Which of the crystals of space group P4_2/mmc has the wanted density of states near the Fermi level

Which of 9 crystals of space group P4_2/mmc has a density of states near the Fermi level of 0.55 states/eV per atom, within 0.01 states/eV per atom? The density of states near the Fermi level is calculated for one candidate at a time, with PBE in VASP 6.6.1.

We start from known values of the volume per atom. Earlier calculations give them for all candidates, as listed below.

| candidate | volume per atom (Å³) |
|---|---|
| TiH | 9.992 |
| LiPbN | 17.329 |
| ZrH | 13.101 |
| FeO | 10.240 |
| GeH | 12.243 |
| SrInN | 22.713 |
| SrHgN | 22.556 |
| CuO | 11.245 |
| CuSe | 21.665 |

We choose candidates using a trend in earlier results for crystals of space group P4_2/mmc. In these, the density of states near the Fermi level is mostly lower when the volume per atom is larger.

For LiPbN, the first candidate, the calculated density of states near the Fermi level is 0.24 states/eV per atom. Since the value is too low, we move to a smaller volume per atom. The candidate is TiH (9.992 Å³), which gives 0.59 states/eV per atom. Joining the last two results by a straight line points to a volume per atom near 10.831 Å³. CuO is nearest among those left, with 11.245 Å³, and gives 0.55 states/eV per atom. This crystal meets the target. The search took three runs.